Screening crystals of space group R3m by density

Among 10 crystals of space group R3m, one with a density of 5.39 g/cm³, within 0.10 g/cm³, is wanted. The calculations are done with PBE in CP2K, candidate by candidate.

The following table shows the known mean atomic mass of each candidate.

```
candidate   mean atomic mass (u)
Ge2SnC2                    57.60
AlGa3AsP3                  50.50
HgZnTe2                   130.29
Si9C5                      22.34
Ga2In2Sb3N                 93.55
TaVCN                      64.48
Ge2SnPb2                  135.67
SiSn2Pb7                  171.59
SiGe2C                     46.34
ZrTiC                      50.37
```

Earlier results for crystals of space group R3m show that those with a higher mean atomic mass mostly have a higher density. We use this to guide the choice of the next candidate.

For Si9C5, the first candidate, the calculated density is 2.98 g/cm³. That is too low. Moving to a higher mean atomic mass, we take Ga2In2Sb3N, whose mean atomic mass is 93.55 u. Its result is 5.36 g/cm³. The result for Ga2In2Sb3N is 5.36 g/cm³, which meets the target. This ends the search.